Required pressure for a given mean nearest-neighbour distance of SrNi2Ge2 (I4/mmm)

For SrNi2Ge2 (I4/mmm) I looked for the pressure that gives a mean nearest-neighbour distance of 2.505 Å, accepting a deviation of up to 0.003 Å. The calculations were done with AM05 in SIESTA. Only the following settings can be run: 0, 3, 6 and 9 GPa.

A first calculation at 0 GPa yields 2.541 Å. Status: the value is too high. From physics, pressure usually brings the atoms closer together. I therefore ran 6 GPa next, which returned 2.504 Å. That meets the target within tolerance. I ended the search after two runs.